The goal is a longitudinal speed of sound of 6.190 km/s, with a tolerance of 0.300 km/s. We go through 13 crystals that contain carbon one at a time and calculate the longitudinal speed of sound with MACE-MPA-0 in MACE. The following table lists the mean nearest-neighbour distance for each candidate, taken from earlier calculations.

| candidate | structure | mean nearest-neighbour distance (Å) |
|---|---|---|
| HfTiTa4Nb4C10 | P2/m | 2.228 |
| Nb5C2N3 | R-3m | 2.212 |
| HfVC | P3m1 | 2.140 |
| Ge11C | P3m1 | 2.353 |
| SiC | zinc blende | 1.899 |
| NbVC | P3m1 | 2.094 |
| HfWCN | P3m1 | 2.198 |
| TaNbCS | Imm2 | 2.325 |
| NbVCS | R3m | 2.233 |
| B2CS | I-42d | 1.754 |
| HfC | rock salt | 2.325 |
| Hf3CN2 | Immm | 2.266 |
| Ta4NbV3C4 | Pm | 2.100 |

The choice follows a trend in earlier results for crystals that contain carbon: where the mean nearest-neighbour distance is larger, the longitudinal speed of sound is mostly lower.

First, we calculate HfTiTa4Nb4C10 and obtain 7.547 km/s. The result lies above the target. We move to a larger mean nearest-neighbour distance and take TaNbCS (2.325 Å), which yields 5.648 km/s. Too low, so we turn to Hf3CN2, whose mean nearest-neighbour distance of 2.266 Å is smaller. It gives 6.319 km/s. This crystal is the one the search looks for, so the search ends here.